Question: at which biaxial strain in the (001) plane does the volume per atom of BaCaGa4O8 (Imm2) reach 13.876 Å³, within 0.030 Å³? Calculations with PET-OMAD-S in UPET answer it. Runs are available only at -1, 0, +1 and +2 %.

Run 1 at +2 % gives 14.190 Å³. The value is too high, and stretching a crystal usually gives it more volume. So +1 % comes next. It gives 14.029 Å³. The last two runs, joined by a straight line, point to about 0.0 %. The closest available setting is 0 %, which gives 13.859 Å³. This meets the target of 13.876 Å³. No further runs.